The volume per atom of PbO (P4/nmm) was to be brought to 20.45 Å³, within 0.03 Å³, by choice of the uniaxial strain along z. The runs used PBE+D3(BJ) in the unnamed code. The set of settings was fixed in advance at 0, +0.6, +1.8, +2.4 and +3 %, so runs could be made at these values only.

At 0 %, the first run gave 20.32 Å³.

So far the value had been too low. It is known that stretching a crystal usually gives it more volume. On that basis +0.6 % was chosen next, and it gave 20.44 Å³. This was within the tolerance, and the search ended after two runs.